For a set of 12 crystals of three elements, the task is to find one with a transverse speed of sound of 1.6 km/s, within 0.1 km/s. Candidates are calculated one by one with r2SCAN in VASP 6.6.1. Earlier calculations provide the volume per atom of each candidate, as listed below.

<table>
<tr><th>candidate</th><th>structure</th><th>volume per atom (Å³)</th></tr>
<tr><td>MgNi2Sn</td><td>Heusler</td><td>14.252</td></tr>
<tr><td>KHgSb</td><td>P6_3/mmc</td><td>34.683</td></tr>
<tr><td>CaMg2Sb2</td><td>P-3m1</td><td>28.526</td></tr>
<tr><td>CoSiGe</td><td>P4/nmm</td><td>13.495</td></tr>
<tr><td>Al3GaRu2</td><td>C2</td><td>13.762</td></tr>
<tr><td>Ga2GeSe</td><td>I-42d</td><td>23.769</td></tr>
<tr><td>Rb2ZrCl6</td><td>Fm-3m</td><td>29.412</td></tr>
<tr><td>Cu2HgI4</td><td>I-42m</td><td>33.388</td></tr>
<tr><td>Al4RhRu3</td><td>Im-3m</td><td>13.268</td></tr>
<tr><td>NbCoSi</td><td>half-Heusler</td><td>14.598</td></tr>
<tr><td>Hg2TeSe</td><td>R3m</td><td>32.612</td></tr>
<tr><td>Al3InP4</td><td>P-43m</td><td>21.651</td></tr>
</table>

Among crystals of three elements, a larger volume per atom has mostly come with a lower transverse speed of sound in earlier results. The search used this to decide which candidate to try.

We start with Al3InP4, which gives a transverse speed of sound of 3.9 km/s.

The value lies above the target. The next candidate, KHgSb, has a larger volume per atom of 34.683 Å³ and gives 1.6 km/s.

This is within the tolerance, and the search ended after two runs with this crystal.